The task is to find the biaxial strain in the (001) plane at which YNiBi (half-Heusler) has a strain normal to the plane of 1.0 %, to within 0.1 %. The calculations use r2SCAN in VASP. The data set covers the settings -2, -1, +1 and +2 % and no others.

At +1 %, the starting point, the result is −0.4 %. Because a crystal that is stretched in a plane usually gets thinner across it, a result that is too low tells us which side to search on. The next run uses −1 % and gives 0.5 %. From the last two runs, a linear estimate places the target at roughly −2.1 %. The next run is at −2 %, the closest available setting, and yields 1.0 %. That result is close enough to the target of 1.0 %, and no further runs are needed.

Each run mentioned above appears in the table below, listed in the order of execution.

| strain (%) | normal strain (%) |
|---|---|
| 1 | −0.4 |
| −1 | 0.5 |
| −2 | 1.0 |